The question here is what biaxial strain in the (100) plane brings the mean nearest-neighbour distance of Zn3CuSn2 (Pmm2) to 2.597 Å, to within 0.001 Å. Calculations with PBEsol in GPAW answer it. The settings we could run are 0, +0.5, +1 and +1.5 %. Nothing in between was computed.

First run at 0 %: 2.575 Å.

The value so far is too low. Since stretching a crystal usually moves its atoms apart, the next run goes to +1 %, which gives 2.590 Å.

A linear estimate gives about +1.47 %. The closest available setting is +1.5 %, with 2.597 Å.

Close enough to the target of 2.597 Å. Done after three runs.